The goal is a density of 7.582 g/cm³ for TaNb2Se6 (C2/m), within 0.030 g/cm³. We look for the biaxial strain in the (001) plane that gives it. The runs use PBE+D3(BJ) in VASP. There are runs at -3, -1.5, 0, +1.5 and +3 %. Those are the only settings we can use.

At 0 %, the first run gives 7.437 g/cm³.

The value came out too low. What we know is that stretching a crystal usually lowers its density. So -1.5 % is the sensible next step. It gives 7.600 g/cm³. This meets the target 7.582 g/cm³ within the tolerance. No more runs are needed.